GeTe (single layer): finding the biaxial strain in its plane that gives the wanted band gap

We want the band gap of GeTe (single layer) to be 0.41 eV, give or take 0.02 eV. The setting we change is the biaxial strain in its plane. Each run is a PBEsol calculation in GPAW. Only a fixed set of settings can be run: -1, -0.5, 0, +0.5 and +1 %.

The first run, at +1 %, gives 0.73 eV.

Since the first setting was at the end of the list and gave a value that is too high, the remaining settings all lie on one side. We take 0 %. The result is 0.59 eV.

A straight line through the last two runs reaches the target at about -1.29 %. The nearest available setting is -1 %. It gives 0.42 eV.

That falls within the tolerance. We are done after three runs.